**Search over shear strain between [100] and [001] for a set mean nearest-neighbour distance in KSnO3 (P4mm)**

Aim: find the shear strain between [100] and [001] at which KSnO3 (P4mm) has a mean nearest-neighbour distance of 2.137 Å, within 0.001 Å. The runs use r2SCAN in GPAW. The set-up allows 0, +1.8, +3.6 and +5.4 % only, so any answer has to come from one of these.

A first calculation at 0 % comes out at 2.145 Å.

As the opening run used the end-most setting and the result was too high, the search can only go one way from here. +1.8 % gave 2.141 Å.

By a linear estimate the target sits at about +3.6 %, so the next run is at the nearest available setting, +3.6 %. Result: 2.136 Å.

Inside the tolerance, so no further runs are needed. Three runs in all.